The aim is to find the biaxial strain in the (100) plane at which Nb2O5 (C2/m) has a density of 4.42 g/cm³, within 0.01 g/cm³. The runs use PET-MAD-S 1.6 in UPET. Calculations are available only at -1.5, -0.75, 0, +0.75 and +1.5 %.

The first run is made at −0.75 %. The result is 4.53 g/cm³. So far the value was too high. The search moved to 0 % because stretching a crystal usually lowers its density. This run gave 4.50 g/cm³. A straight line through the last two runs reaches the target at about +2.00 %. The nearest available setting is +1.5 %. It gives 4.42 g/cm³. The value is within the tolerance of the target, so the search stopped.

The runs are collected in the table below. They are listed in the order in which they were carried out.

| strain (%) | density (g/cm³) |
|---|---|
| −0.75 | 4.53 |
| 0 | 4.50 |
| 1.5 | 4.42 |